### Pressure needed for a given Fermi velocity in Cd (hcp)

Target: a Fermi velocity of 13.596 ×10⁵ m/s ± 0.050 ×10⁵ m/s for Cd (hcp). Setting varied: pressure. Method: PBE, run in Elk 10.4.9. The crystal structures were relaxed beforehand with PBEsol. Only the settings 0, 2, 4 and 6 GPa are available for runs.

At 0 GPa the first run gives 13.386 ×10⁵ m/s. The value from the first run, taken at an end of the range, is too low. This leaves the settings on one side only, and 2 GPa comes next, giving 13.628 ×10⁵ m/s.

That is within the tolerance. The search stops here, after two runs. Interpolation between the runs puts exactly 13.596 ×10⁵ m/s at about 1.74 GPa.